For TaW2N3 (P-62m), the thickness of a film with (10-10) faces is adjusted until the mean nearest-neighbour distance comes to 2.150 Å, within 0.003 Å. The mean nearest-neighbour distance is calculated with PBEsol in Quantum ESPRESSO. Runs are available only at 4.3, 8.6, 12.9 and 17.3 Å.

At 12.9 Å, the first run gives 2.138 Å. The result is too low. To learn the direction, a second run is made at 8.6 Å. It gives 2.113 Å. The result moved away from the target. A run on the other side, at 17.3 Å, gives 2.151 Å. This value lies close enough to the target of 2.150 Å. The search is complete.